### Tuning the mean nearest-neighbour distance of Si3GeO8 (Immm) by pressure

Using LAMMPS with rigid-ion Morse, runs at several values of the pressure are made until the mean nearest-neighbour distance of Si3GeO8 (Immm) is within 0.0006 Å of 1.8164 Å. Runs are available only at the following settings: 0, 2, 4, 6 and 8 GPa.

The first run, at 0 GPa, gives 1.8242 Å. So far the result is too high. It is known that pressure usually brings the atoms closer together, which points the search toward 2 GPa. That run gives 1.8225 Å. Drawing a straight line through the last two results puts the target near 9.2 GPa. The closest setting on offer is 8 GPa, and it gives 1.8123 Å. A linear estimate based on the last two runs suggests 5.6 GPa. Since 6 GPa is the nearest setting available, that is where the next run goes. It gives 1.8168 Å. That is within the tolerance of the target, so the search ends after four runs in total.